Identifying a crystal with a specified shear modulus among crystals that contain gallium

The aim is to find which of 8 crystals that contain gallium has a shear modulus of 79.58 GPa, within 3.00 GPa. The shear modulus is calculated for one candidate at a time with PBE in the unnamed plane-wave code.

For each candidate, the mean nearest-neighbour distance is already known from earlier calculations and is shown in the table.

| candidate | structure | mean nearest-neighbour distance (Å) |
|---|---|---|
| Sc3Ga5N8 | P3m1 | 2.00 |
| YAlGa4N6 | Cm | 1.96 |
| La3Mg3GaTl2 | P-6 | 3.08 |
| Al3GaO6 | R-3 | 1.88 |
| Al2Ga2AsP3 | R3m | 2.40 |
| ScAl3Ga2N6 | C2/m | 2.05 |
| GaInCdO4 | Imma | 2.08 |
| YGaIn2O6 | R3 | 2.08 |

For crystals that contain gallium, earlier results indicate that the shear modulus is mostly lower when the mean nearest-neighbour distance is larger. This rule guided the next choice.

The first candidate is YGaIn2O6, with a shear modulus of 57.87 GPa. The result is too low, so a crystal with a smaller mean nearest-neighbour distance is chosen next: Al3GaO6, with 1.88 Å. It gives 111.30 GPa. A straight line through the last two results puts the target at a mean nearest-neighbour distance of about 2.00 Å. Of the crystals left, Sc3Ga5N8 comes nearest, at 2.00 Å, and gives 65.96 GPa. From the last two results, a linear estimate gives roughly 1.96 Å for the mean nearest-neighbour distance. The candidate left that comes nearest is YAlGa4N6 (1.96 Å). It gives 77.67 GPa. The search ends here, as this crystal fits the target. In total, four runs were made.